Runs with PBEsol in FLEUR MaX-R8.1 are used to find the pressure at which Cs2AgBiBr6 (Fm-3m) reaches a band gap of 0.98 eV. A deviation of up to 0.01 eV is accepted. The crystal structures were relaxed beforehand with r2SCAN. Runs are possible only at 0, 1, 2 and 4 GPa.

The search begins with a run at 0 GPa, which gives 1.18 eV. The first run sat at the edge of the available settings. Its value came out too high. All remaining candidates lie on one side, and 1 GPa is next. It yields 1.12 eV. A straight line through the last two runs reaches the target at about 3.3 GPa. The nearest available setting is 4 GPa. It gives 0.98 eV. The result lies within the tolerance. No further runs are needed.